# A target density among crystals that contain cobalt

Among 10 crystals that contain cobalt, which has a density of 8.4 g/cm³? We accept a deviation of 0.1 g/cm³. The density comes from LDA calculations in CP2K, one candidate at a time.

As a guide, here is the known mean atomic mass of every candidate.

```
candidate   structure  mean atomic mass (u)
Al8CoNi3         C2/m                    38
CoNiP2           Pmma                    45
CoNi3Si8         C2/m                    38
CoAsO3           P4mm                    36
Co2GeP          P-6m2                    55
CoP              Pnma                    45
CoSe        NiAs type                    69
Co4Si3Ge           R3                    49
CoNiSi2          P2_1                    43
TiCo6SiGe5       P6mm                    61
```

A guide for crystals that contain cobalt: when the mean atomic mass is higher, the density is mostly higher. Earlier results show this.

Starting with CoP, we obtain 6.9 g/cm³. This lies below the target. We move to a higher mean atomic mass and pick Co2GeP (55 u). It gives 7.6 g/cm³. A linear estimate from the last two points gives a mean atomic mass of about 66 u. Of those left, CoSe comes nearest, with 69 u. It gives 8.3 g/cm³. CoSe meets the target with 8.3 g/cm³, after three runs.